### Adjusting share of Ta replaced by Nb to reach a specified lattice parameter c in TaNO (C2/m)

The aim is to find the share of Ta replaced by Nb at which TaNO (C2/m) has a lattice parameter c of 6.654 Å, within 0.001 Å. Each run is an LDA calculation in SIESTA 5.4.2. Only the settings 0, 25, 75 and 100 % are available for runs.

At 75 %, the result is 6.680 Å.

The value is too high, and a single point gives no direction. A second run at 0 % gives 6.651 Å.

The target is bracketed by 0 % and 75 %. Running at 25 %, in between, gives 6.658 Å.

Result: no setting within tolerance. Best available is 0 % at 6.651 Å. The target of 6.654 Å falls between 0 % and 25 %, and a linear fit between them gives about 11 %.